### Band gap among crystals that contain gallium

Which of 17 crystals that contain gallium has a band gap of 0.67 eV, within 0.10 eV? Candidates are calculated one by one with rSCAN in VASP. Geometry came from a prior PBE relaxation. Mean atomic mass, already available, per candidate:

```json
[
  {"candidate": "GaInBiAs", "structure": "R3m", "mean atomic mass (u)": 117.1},
  {"candidate": "LuGaO3", "structure": "I4/mcm", "mean atomic mass (u)": 58.5},
  {"candidate": "GaInBi2O6", "structure": "P-6m2", "mean atomic mass (u)": 69.8},
  {"candidate": "GaAlN2", "structure": "R3m", "mean atomic mass (u)": 31.2},
  {"candidate": "LiGaSeS", "structure": "I2_12_12_1", "mean atomic mass (u)": 46.9},
  {"candidate": "Al2Ga3InN6", "structure": "P3m1", "mean atomic mass (u)": 38.5},
  {"candidate": "Al2Ga3Sb3P2", "structure": "R3m", "mean atomic mass (u)": 69.0},
  {"candidate": "GaCuO2", "structure": "P3m1", "mean atomic mass (u)": 41.3},
  {"candidate": "ScAlGaN3", "structure": "Imm2", "mean atomic mass (u)": 30.6},
  {"candidate": "Ga5Sb4P", "structure": "R3m", "mean atomic mass (u)": 86.7},
  {"candidate": "Al3Ga2Sb4As", "structure": "Imm2", "mean atomic mass (u)": 78.2},
  {"candidate": "GaP", "structure": "R-3m", "mean atomic mass (u)": 50.3},
  {"candidate": "CaGa", "structure": "Cmcm", "mean atomic mass (u)": 54.9},
  {"candidate": "Ga3In2As3N2", "structure": "Imm2", "mean atomic mass (u)": 69.2},
  {"candidate": "AlGa4As5", "structure": "I-4m2", "mean atomic mass (u)": 68.0},
  {"candidate": "ZnGaTlO4", "structure": "R3m", "mean atomic mass (u)": 57.6},
  {"candidate": "Sc2AlGaB2N6", "structure": "Cm", "mean atomic mass (u)": 24.4}
]
```

Earlier results on crystals that contain gallium show a trend: where mean atomic mass is higher, band gap is mostly smaller. Candidates are chosen with this in mind.

1. The first crystal calculated is GaInBiAs, with a band gap of 0.00 eV.
2. Result too low. Next candidate Al3Ga2Sb4As, mean atomic mass 78.2 u, lower than before. Result 0.68 eV.

The result is close enough to 0.67 eV, so this crystal is the one. Search finished.